Target: a lattice parameter a of 9.030 Å for Sn4AsClF4 (Cm), within 0.040 Å. I vary the pressure and calculate with rev-vdW-DF2, using VASP. I can only run the calculation at 0, 1.5, 3, 4.5 and 6 GPa.

I start at 1.5 GPa. It gives 9.222 Å. The value so far is too high. Since pressure usually shortens the lattice parameters, I moved to 3 GPa, which gave 9.036 Å. This result is within the tolerance, so no further runs are needed.